**Finding the biaxial strain in its plane that gives ScGe2SbS5 (single layer) its wanted mean nearest-neighbour distance**

The aim is to find the biaxial strain in its plane at which ScGe2SbS5 (single layer) attains a mean nearest-neighbour distance of 2.6335 Å, to within 0.0010 Å. Calculations with PBEsol in CP2K provide the answer. We restrict the runs to 0, +0.5, +1 and +1.5 %, and no intermediate settings are computed.

Starting at 0 %, we find 2.6258 Å. The value so far is too low. Since stretching a crystal usually moves its atoms apart, the search moves to +1 %, which gives 2.6354 Å. The results at 0 % and +1 % fall on either side of the target. A run at +0.5 %, in between, gives 2.6306 Å. Between the adjacent settings +0.5 % and +1 %, the result passes through 2.6335 Å, but neither setting comes within the tolerance. Of the two, +1 % lies closer, giving 2.6354 Å. Interpolating linearly, the target corresponds to roughly +0.80 %.